The density of CuI (zinc blende) as a function of share of Cu replaced by Ag: locating a target value

The question is at which share of Cu replaced by Ag the density of CuI (zinc blende) reaches 5.82 g/cm³, within 0.01 g/cm³. We answer it with PBEsol calculations in VASP 6.6.1. Each run must use one of the settings 0, 25, 50, 75 and 100 %. Other settings are not available.

Run 1 is made at 0 %. Result: 6.03 g/cm³. Because the opening run was made at an extreme setting and already gave a value that is too high, the search can only move in one direction. We continue with 50 %, which yields 5.95 g/cm³. The last step went the right way but not far enough. We go further, to 75 %, and obtain 5.89 g/cm³. Since the last step moved toward the target but fell short, we continue in the same direction to 100 %, which yields 5.82 g/cm³. The target is reached within the tolerance after four runs, and the search is complete.